**Effective electron mass among crystals of space group P6_3mc**

Out of 8 crystals of space group P6_3mc, which one has an effective electron mass of 0.266 mₑ (within 0.050 mₑ)? To find out, we calculated the effective electron mass for the candidates one after the other, using HSE06 in VASP.

Earlier calculations give us the band gap of each candidate, listed in the following table.

```
candidate,band gap (eV)
SiC,3.2
CaInAsO,1.6
SrNiO3,3.1
SnSiO4,5.0
TiSiO4,5.9
ZnS,3.3
CuCSN,3.5
CaAlAsO,2.9
```

To pick candidates, we used a trend from earlier results for crystals of space group P6_3mc. There, a larger band gap mostly comes with a larger effective electron mass.

1. First we calculated CaInAsO: 0.170 mₑ.
2. That falls short of the target. Moving to a larger band gap, we tried CaAlAsO at 2.9 eV, which gives 0.300 mₑ.

This matches 0.266 mₑ within the tolerance, so the search is over.